Finding the share of Hf replaced by V that gives HfB2 (P6/mmm) its desired lattice parameter c

Calculations with PBEsol, performed in VASP, are used to locate the share of Hf replaced by V at which HfB2 (P6/mmm) has a lattice parameter c of 3.4410 Å, within 0.0200 Å. Calculations are available only at the following settings: 0, 33.3, 66.7 and 100 %.

The first run, at 33.3 %, gives 3.3427 Å. The value falls short of the target. Since one point alone gives no direction, a further run follows at 66.7 %, yielding 3.1820 Å. The two latest results, joined by a straight line, suggest about 13 %. At 0 %, the closest available value, the calculation gives 3.4509 Å. That is close enough to the target of 3.4410 Å, so the search stops after three runs.